### Search over share of As replaced by P for a chosen mean nearest-neighbour distance of GaInAs2 (R3m)

I want the share of As replaced by P at which GaInAs2 (R3m) has a mean nearest-neighbour distance of 2.417 Å, to within 0.003 Å. The runs are PBEsol calculations in VASP. Runs are possible at 0, 16.7, 66.7, 83.3 and 100 % only, so I have to work with those points.

First run at 16.7 %: 2.486 Å. The value is above the target, but one point is not enough to know which way to go. At 66.7 % I get 2.425 Å.

Closer, but not there yet. I go on to 83.3 %, which gives 2.418 Å. The result matches the target of 2.417 Å closely enough, so I end the search.